Finding the biaxial strain in the (001) plane at which LiC (Immm) reaches a set strain normal to the plane

For LiC (Immm), the biaxial strain in the (001) plane is sought that brings the strain normal to the plane to -0.77 %, within 0.08 %, using PBEsol calculations in VASP. Calculations are available only at -2.4, -1.2, +1.2 and +2.4 %.

Starting at -1.2 %, the value is 0.44 %.

The value so far is too high. Since a crystal that is stretched in a plane usually gets thinner across it, the next run uses +2.4 %, which gives -0.76 %. This matches the target within the tolerance. The search ends here, after two runs.